**Strain along [110] under uniaxial stress needed for ZnSe2 (Pa-3) to reach a target band gap**

The objective was a band gap of 0.634 eV (tolerance 0.007 eV) for ZnSe2 (Pa-3), adjusted through the strain along [110] under uniaxial stress. Runs were done in GPAW 26.7.0 with PBEsol. The available runs covered -3, -2, -1 and 0 %, and nothing in between or beyond.

Run one was done at 0 % and gave 0.680 eV. Since the first run was already at the limit of the range and gave too high a value, the remaining settings all lay in one direction. -2 % was selected next. Result: 0.586 eV. By linear estimate from the two latest runs, the target lay near -1.0 %. The next run used -1 % and gave 0.635 eV. This satisfied the target value, 0.634 eV, within the tolerance. The search was stopped after three runs.